The question addressed is which biaxial strain in the (0001) plane brings the volume per atom of Sb2Te2Se (R-3m) to 30.150 Å³, within 0.020 Å³. Answers are obtained from MACE-MPA-0+D3(BJ) calculations carried out in MACE. Calculations are available only at the following settings: 0, +1, +2 and +3 %.

A first calculation is made at +2 % and returns 30.105 Å³. So far the value is too low. It is known that stretching a crystal usually gives it more volume. The search therefore moves to +3 %, and the result is 30.220 Å³. The search ends without a setting that satisfies the tolerance. Between the neighbouring settings +2 % and +3 % the result passes the target of 30.150 Å³, but neither is close enough. The best available is +2 %, at 30.105 Å³. Linear interpolation places the target at about +2.4 %.